Which of 12 crystals that contain silver has a density of 4.4 g/cm³ within 0.2 g/cm³? Candidates calculated in turn with PBEsol using SIESTA 5.4.2.

Table of candidates with mean atomic mass, known in advance:

| candidate | structure | mean atomic mass (u) |
|---|---|---|
| Ag5As | R32 | 102.38 |
| Ag2GePbS4 | C2/m | 77.98 |
| ScGaAg2S4 | I-42m | 57.33 |
| Al3Co2Ag | P4/mmm | 51.11 |
| AlAg6Sb | Pmm2 | 99.50 |
| LuAgO2 | R-3m | 78.71 |
| Ag3Au3Bi2 | Pmm2 | 166.56 |
| LiInAg6O4 | R-3m | 69.41 |
| ZnAgSb | half-Heusler | 98.34 |
| Ag2AuSn | P3m1 | 132.85 |
| La3Ag2Au2Sn4 | Imm2 | 136.48 |
| La4Cu2AgHgSb8 | I-42m | 122.83 |

Guide for the search: in earlier results for crystals that contain silver, density mostly rises with mean atomic mass, a higher mean atomic mass going with a higher density.

1. Began with La4Cu2AgHgSb8, which gives 8.0 g/cm³.
2. Too high, so the search moves to a lower mean atomic mass. Ag2GePbS4, with 77.98 u, gives 6.6 g/cm³.
3. Above target. The next candidate, ScGaAg2S4, has a lower mean atomic mass of 57.33 u and returns 4.3 g/cm³.

That meets the target of 4.4 g/cm³, so this crystal is the one looked for. Stopped after three runs.